We want to find the biaxial strain in the (001) plane at which WMoO6 (Cmcm) has a band gap of 0.854 eV, to within 0.010 eV. The calculations use LAK in VASP. The crystal structures had been relaxed beforehand, using PBEsol. In this set of calculations, runs are possible at -4.5, -3, -1.5 and 0 % and nowhere in between.

Our first calculation is at 0 %, and it gives 0.738 eV.
We started at the edge of the range and landed too low. From here the search can only go one way, so we try -3 %. This gives 0.818 eV.
Drawing a straight line through the last two results, we expect the target at about -4.4 %. At -4.5 %, the nearest setting we can use, the result is 0.876 eV.
Neither -4.5 % nor -3 % gives a result within the tolerance, although the target of 0.854 eV lies between them. Of the two, -4.5 % comes closest with 0.876 eV. Drawing a straight line between the two results, we would reach the target at about -3.9 %.